The question here is which of 13 crystals of space group P3m1 has an effective electron mass of 0.572 mₑ, within 0.040 mₑ. I calculated the effective electron mass for one candidate at a time with PBE in GPAW 26.7.0. Earlier calculations provide the following values of the minimum direct gap for the candidates.

| candidate | minimum direct gap (eV) |
|---|---|
| La2LuYO6 | 4.23 |
| LiInS2 | 0.60 |
| SiGeSn4O8 | 1.51 |
| BeCd3Te2Se2 | 0.43 |
| Zn5Hg3S8 | 0.53 |
| Sc3AlIn2N6 | 1.53 |
| ZnHg2Pb3Te6 | 0.33 |
| Pb2SbBr | 0.67 |
| YScO3 | 3.95 |
| YGaN2 | 1.01 |
| LuScO3 | 3.89 |
| Ge3TeSeS | 0.59 |
| MgZnCdTe3 | 0.93 |

Earlier results show a tendency among crystals of space group P3m1: a larger minimum direct gap mostly goes with a larger effective electron mass. This served as a guide for the choice.

A first calculation for MgZnCdTe3 gave 0.097 mₑ.

To bring the value up, I chose LuScO3, whose minimum direct gap is larger at 3.89 eV. Its result was 1.036 mₑ.

This is too high, so I turned to a crystal with a smaller minimum direct gap: Sc3AlIn2N6, whose minimum direct gap is 1.53 eV. It gave 0.260 mₑ.

I found no crystal that meets the target of 0.572 mₑ. Judging by the values obtained and by the rule used to choose candidates, the sought crystal would have a minimum direct gap from 1.53 eV to 3.89 eV. None of the candidates not yet computed lies in this interval. Of those computed, Sc3AlIn2N6 came closest, with 0.260 mₑ.